### Reaching a set longitudinal speed of sound in Ba6GaBiO2 (P4/mmm) by varying the share of Ba replaced by Sr

The question is which share of Ba replaced by Sr gives Ba6GaBiO2 (P4/mmm) a longitudinal speed of sound of 2.955 km/s, to within 0.020 km/s. I answered it with SevenNet-l3i5 calculations in SevenNet. Runs are only available at 0, 16.7, 50, 83.3 and 100 %.

I started at 100 % and got 3.244 km/s.

The value from the first run, at the edge of the available settings, is too high. That leaves one direction only, and 50 % gives 3.011 km/s.

Not far enough yet. Going further, to 0 %, gives 2.886 km/s.

Drawing a straight line through the last two results gives about 28 %. At 16.7 %, the closest setting, the result is 2.943 km/s.

Close enough to 2.955 km/s, so that ends the search after four runs.